# The pressure at which ScTiN2 (P4/mmm) reaches a target lattice parameter c

The lattice parameter c of ScTiN2 (P4/mmm) is calculated at several values of pressure with PBEsol in Quantum ESPRESSO, until it reaches 4.2867 Å to within 0.0040 Å. Runs can be carried out at 0, 5, 10 and 15 GPa, and nowhere in between.

At 0 GPa, the first calculation gives 4.3147 Å. At this stage the result is too high. It is known that pressure usually shortens the lattice parameters, so the search moved to 5 GPa, which gave 4.2880 Å. This lies within the tolerance, so the search ends here.